Worked exercise: using HSEsol in VASP 6.6.1, determine the biaxial strain in the (110) plane for which the band gap of TiO2 (rutile) equals 3.22 eV to within 0.01 eV. The crystal structures had been relaxed beforehand with PBE. Only the settings -1.2, 0, +1.2 and +2.4 % can be computed. Intermediate values are not available.

The first run, at +1.2 %, gives 3.18 eV.

The result falls short of the target, and one run gives no sense of direction, so the next trial is at −1.2 %. It returns 3.25 eV.

A straight line through the last two runs reaches the target at about −0.2 %. The nearest available setting is 0 %, which gives 3.22 eV.

This is within the tolerance, so the search stops here.